Tuning of Pb2SeS (R-3m) toward a target mean nearest-neighbour distance by means of the biaxial strain in the (0001) plane

Calculations with PBE, performed in CP2K, are used to find the biaxial strain in the (0001) plane that brings the mean nearest-neighbour distance of Pb2SeS (R-3m) to 3.0428 Å within 0.0020 Å. Runs can be carried out at -1.5, -0.75, 0, +0.75 and +1.5 % and at no other settings.

At 0 %, a value of 3.0520 Å is obtained.

It is known that stretching a crystal usually moves its atoms apart. With the value so far too high, -1.5 % was therefore calculated next, giving 3.0361 Å.

Assuming a linear dependence between the last two points, the target would be reached at about -0.87 %. At -0.75 %, the nearest setting available, 3.0440 Å is obtained.

This result meets the target within the tolerance. The search was accordingly concluded, three runs having been made in all.